At what shear strain between [001] and [110] is the mean nearest-neighbour distance of SiC (zinc blende) equal to 1.8576 Å, within 0.0010 Å? PBE+D2 calculations in Quantum ESPRESSO give the answer. Calculations can be done at 0, +1.8, +3.6 and +5.4 % and at no other setting.

A run at +1.8 % yields 1.8758 Å.

That is too high, and one run does not show which way to go. A second run at +5.4 % gives 1.8580 Å. That result is close enough to 1.8576 Å. The search stops after two runs.